## Which of the crystals of space group Pm has the desired minimum optical phonon frequency?

To find a minimum optical phonon frequency of 39 cm⁻¹, within 3 cm⁻¹, among 11 crystals of space group Pm, I ran PET-OMat-S calculations in UPET for one candidate after another.

Listed here is the bulk modulus of each candidate, as obtained in earlier calculations.

| candidate | bulk modulus (GPa) |
|---|---|
| CoPd3Si4 | 154 |
| NiCu3Sb3As5 | 85 |
| Ti3WSi2Ge2 | 145 |
| ZnSn5Se5S | 19 |
| Zn3Ni3Ge2 | 120 |
| Ta3NiSi4 | 176 |
| HfW3Si3Ge | 196 |
| Pt3IrSi2Ge2 | 168 |
| Ti5Nb2NiSi8 | 135 |
| ZrHf2NiSi4 | 127 |
| Ga4Sb2AsP | 53 |

The choice of the next candidate is guided by earlier results for crystals of space group Pm, in which a higher bulk modulus mostly coincided with a higher minimum optical phonon frequency.

1. The first candidate is Ga4Sb2AsP, with a calculated minimum optical phonon frequency of 31 cm⁻¹.
2. Too low, so NiCu3Sb3As5 was next, as its bulk modulus of 85 GPa is higher. The result was 42 cm⁻¹.

With this result, the crystal sought has been found, after two runs.